Here we have 17 crystals that contain bismuth, and we want the one whose volume per atom is 14.52 Å³, within 0.90 Å³. We'll compute volume per atom candidate by candidate with PBE in CP2K. Here's the mean atomic mass of each candidate, which we already know:

| candidate | structure | mean atomic mass (u) |
|---|---|---|
| SnBi | CsCl type | 163.84 |
| AgBiO2 | C2/c | 87.21 |
| LaReBiSb | I4/mmm | 163.97 |
| LuScAlBiO6 | R3 | 55.19 |
| TaNb3Ge4Bi2Sb2 | I4mm | 117.64 |
| Al2BiAs | R3m | 84.47 |
| ScAl2BiO6 | I-42m | 40.39 |
| MnBi | NiAs type | 131.96 |
| GePbBiP | R3m | 129.95 |
| LaPtBi | half-Heusler | 180.99 |
| Na2Sr6BiSbO12 | R-3 | 49.75 |
| Sr2BiAsO6 | I4/m | 55.51 |
| Ge4Bi3SbTe10 | Pm | 128.62 |
| GaIn3BiP3 | Pmm2 | 89.51 |
| Al4BiP3 | Amm2 | 51.23 |
| BiAs | zinc blende | 141.95 |
| NaSr3BiO6 | R-3c | 53.71 |

In crystals that contain bismuth, the trend from earlier results is that the volume per atom is mostly larger where the mean atomic mass is higher. We'll let that guide the choice.

Our first calculation is for ScAl2BiO6, and it gives 10.39 Å³. Too low. Next is LuScAlBiO6, whose mean atomic mass is higher at 55.19 u, and it gives 12.56 Å³. A straight line through the last two results puts the target at a mean atomic mass of about 68.56 u. The closest remaining candidate is Sr2BiAsO6, at 55.51 u, and it gives 14.36 Å³. This one meets the target of 14.52 Å³ within the tolerance, which makes it the crystal we were after.